### Finding a target minimum direct gap among crystals that contain aluminium

We have 11 crystals that contain aluminium. We want one whose minimum direct gap is 1.04 eV, give or take 0.10 eV. The minimum direct gap comes from WC calculations in SIESTA, one crystal after another.

Each candidate has a known mean atomic mass, as follows:

| candidate | mean atomic mass (u) |
|---|---|
| ZnAlSbSe (R3m) | 73 |
| AlCuO2 (R-3m) | 31 |
| AlGaIn2O6 (Cm) | 42 |
| YAl3O6 (R3) | 27 |
| AlIn2N3 (C2/m) | 50 |
| ScAlIn2O6 (R3) | 40 |
| InAlSb2 (I-42d) | 96 |
| AlAgO2 (Pna2_1) | 42 |
| AlInAs2 (R3m) | 73 |
| AlAgO2 (R-3m) | 42 |
| Al5InN6 (Cm) | 28 |

Earlier results for crystals that contain aluminium give a useful rule. A higher mean atomic mass mostly comes with a smaller minimum direct gap. So the mean atomic mass guides the choice. We start with ScAlIn2O6. The result is 2.77 eV. Too high. We move to a higher mean atomic mass and pick ZnAlSbSe, whose mean atomic mass is 73 u. This gives 0.20 eV. Too low. We move to a lower mean atomic mass and pick AlIn2N3, whose mean atomic mass is 50 u. This gives 0.95 eV. This meets the target. AlIn2N3 gives 0.95 eV. The search took three runs.